The goal is a mean nearest-neighbour distance of 2.4671 Å for Al2CoRu (P4/mmm), with a tolerance of 0.0020 Å. We vary the pressure and calculate each case with PBEsol in Quantum ESPRESSO. Only a fixed set of settings can be run: 0, 3, 6 and 9 GPa.

Our first run is at 0 GPa. It yields 2.5034 Å. Here the result is too high. Since pressure usually brings the atoms closer together, we can tell where to look rather than guess. The next run uses 6 GPa, and it yields 2.4791 Å. A straight line through the last two runs reaches the target at about 9.0 GPa. The nearest available setting is 9 GPa, which gives 2.4678 Å. This is within the tolerance of the target, so the search ends after three runs.